Calculations with PBEsol in VASP 6.6.1 are used to search 10 crystals that contain oxygen. The target is a density of 4.2 g/cm³, with a tolerance of 0.2 g/cm³. One candidate is calculated at a time.

The table gives the mean atomic mass of each candidate. These values are known in advance.

<table>
<tr><th>candidate</th><th>mean atomic mass (u)</th></tr>
<tr><td>ZrTiPb2O6 (P4/mcc)</td><td>64.9</td></tr>
<tr><td>Na3In2CoO6 (C2/m)</td><td>37.8</td></tr>
<tr><td>ScSbO4 (I4_1/amd)</td><td>38.5</td></tr>
<tr><td>LaAlBi2O6 (R3)</td><td>68.0</td></tr>
<tr><td>SiGeO4 (P-42_1m)</td><td>27.5</td></tr>
<tr><td>CaH12Cl2O6 (P321)</td><td>10.4</td></tr>
<tr><td>TaInO4 (P-4m2)</td><td>60.0</td></tr>
<tr><td>CaMoSO2 (P4/mmm)</td><td>40.0</td></tr>
<tr><td>Sr3LiIrO6 (R-3c)</td><td>50.7</td></tr>
<tr><td>NiBiO3 (cubic perovskite)</td><td>63.1</td></tr>
</table>

Earlier results for crystals that contain oxygen show a pattern. Those with a higher mean atomic mass mostly have a higher density. This guides the choice of candidates. The first candidate is NiBiO3. Its density comes out as 9.8 g/cm³. The value is too high. A lower mean atomic mass is called for, so CaH12Cl2O6 comes next (10.4 u). The result is 1.8 g/cm³. A straight line through the two latest results suggests a mean atomic mass of about 26.2 u. Since SiGeO4 lies nearest, at 27.5 u, it is calculated next. The value is 5.2 g/cm³. This search closes without a result after three runs. Its guiding rule and the values found so far point to a mean atomic mass above 10.4 u and below 27.5 u. No candidate left untried lies in that window. The best approach was 5.2 g/cm³, for SiGeO4.